For Zr3PbO4F6 (Fm-3m), we search for the pressure that brings the mean nearest-neighbour distance to 2.146 Å, accepting any result within 0.003 Å. All runs use r2SCAN in the unnamed plane-wave code. Runs are available at 0, 4, 8, 12 and 16 GPa and at no other settings.

We begin at 0 GPa and obtain 2.188 Å. The value obtained so far is too high. Since pressure usually brings the atoms closer together, the next run uses 4 GPa, which gives 2.173 Å. A straight line through the last two runs reaches the target at about 11.2 GPa. The nearest available setting is 12 GPa, which gives 2.148 Å. The result is close enough to the target of 2.146 Å, and no further runs are needed.